The question is which share of Ga replaced by Al gives Ga2AsI (Cm) a density of 4.80 g/cm³, allowing 0.06 g/cm³. It is settled by rVV10 calculations in the unnamed code. The data cover the settings 0, 33.3, 66.7, 83.3 and 100 % and no others.

The search begins at 100 %, with a result of 3.62 g/cm³.

Too low a value at the very first setting, which lies at one end of the range, leaves settings on one side only. Of these, 83.3 % is tried next and gives 3.84 g/cm³.

A straight line through the last two runs reaches the target at about 10 %. The nearest available setting is 0 %, which gives 4.77 g/cm³.

At 0 %, with 4.77 g/cm³, the target of 4.80 g/cm³ is met. The search took three runs.